**Matching a wanted mean nearest-neighbour distance within crystals that contain gallium**

The goal is a crystal with a mean nearest-neighbour distance of 2.4375 Å. A deviation of up to 0.0200 Å is accepted. There are 13 crystals that contain gallium to choose from. We calculate them one by one with PBE in the unnamed plane-wave code. The mean atomic mass of each candidate is already known. The table lists it.

```
candidate,structure,mean atomic mass (u)
AlGaPN,Pmm2,35
GaIn2SbAs2,I4mm,95
GdGa3O6,R3,46
Ga2SbAs3,Imm2,81
Al2GaInN4,P3m1,37
Ga7Sb3As3P,P1,79
ScGaO3,R3c,33
Sc3GaB2N6,Cm,26
Sc8Al2GaInN12,P-1,32
Ga4P3N,P-43m,48
AlGaPN,Pm,35
GaBiO3,R-3c,65
Mg6Al3GaO12,Cm,22
```

Among crystals that contain gallium, earlier results link a higher mean atomic mass to a larger mean nearest-neighbour distance in most cases. This guides the search. We start with ScGaO3. The calculated mean nearest-neighbour distance is 1.9762 Å. This is too low. So a crystal with a higher mean atomic mass is next: GaBiO3, with a mean atomic mass of 65 u. It gives 2.0778 Å. Too low. The next candidate should have a higher mean atomic mass. GaIn2SbAs2, at 95 u, gives 2.7706 Å. A straight line through the last two results puts the target at a mean atomic mass of about 81 u. Of the crystals left, Ga2SbAs3 comes nearest, with 81 u. It gives 2.5533 Å. By a straight line through the last two results, the target needs a mean atomic mass of about 74 u. We pick Ga7Sb3As3P, whose mean atomic mass of 79 u is closest. It gives 2.4987 Å. The search ended without a match. The results so far and the search rule place the wanted crystal at a mean atomic mass between 65 u and 79 u. No untried candidate falls in that range. The closest result was that of Ga7Sb3As3P, at 2.4987 Å.